In this example, runs with PBEsol in the unnamed plane-wave code are made at different settings of biaxial strain in the (10-10) plane until the density of states near the Fermi level of Sc (hcp) lies within 0.006 states/eV per atom of 1.961 states/eV per atom. Calculations are available only at the following settings: 0, +0.75, +1.5 and +2.25 %.

The search starts at 0 %. The result there is 1.921 states/eV per atom. An extreme setting was used first, and the value it produced is below the target. Because no setting lies further out, the search proceeds inward to +0.75 %, which gives 1.959 states/eV per atom. The result lies within the tolerance of the target value, and the search stops after two runs.